Screening crystals that contain aluminium for a prescribed effective electron mass

The question to be answered is which of 13 crystals that contain aluminium has an effective electron mass of 0.051 mₑ, within 0.010 mₑ. The effective electron mass is calculated for one candidate at a time with LDA in CP2K. Before the values were computed, the structures were relaxed with PBE.

Earlier calculations give the band gap of the candidates, which is tabulated below.

| candidate | structure | band gap (eV) |
|---|---|---|
| ScAlBi2O6 | R3 | 2.892 |
| Al2GaN3 | P3m1 | 2.780 |
| Sc2AlInN4 | P2/m | 1.333 |
| ScAl2InN4 | P3m1 | 1.638 |
| AlIn3Cd2O8 | R-3m | 0.895 |
| Al4SiGeS10 | Pmn2_1 | 1.723 |
| YScAl2O6 | P-3m1 | 3.723 |
| Al5Ga2InN8 | P-42m | 2.421 |
| AlIn3O6 | R3 | 1.401 |
| Al3In2N5 | R-3m | 1.827 |
| Sc4AlInN6 | C2 | 0.963 |
| Al4GaSb5 | Cm | 0.824 |
| Zn4AlInO7 | P6_3/mmc | 1.078 |

For crystals that contain aluminium, earlier results indicate that the effective electron mass is mostly larger where the band gap is larger. This trend is used in choosing the next candidate.

The first candidate chosen is YScAl2O6. Its effective electron mass is calculated as 0.421 mₑ. As the result is too high, Al5Ga2InN8 is taken next, its band gap of 2.421 eV being smaller. The calculation gives 0.247 mₑ. The linear estimate from the last two results is a band gap of about 0.954 eV. Since Sc4AlInN6, at 0.963 eV, is the closest candidate remaining, it is calculated next, giving 0.399 mₑ. The rule of thumb is not followed by Sc4AlInN6, whose result lies further from the target. Factors other than the band gap must therefore play a part, and the search is continued. Since the result exceeds the target, the next candidate should have a smaller band gap. Al4GaSb5 is chosen (0.824 eV), and 0.056 mₑ is obtained. The crystal sought has thus been found, after four runs.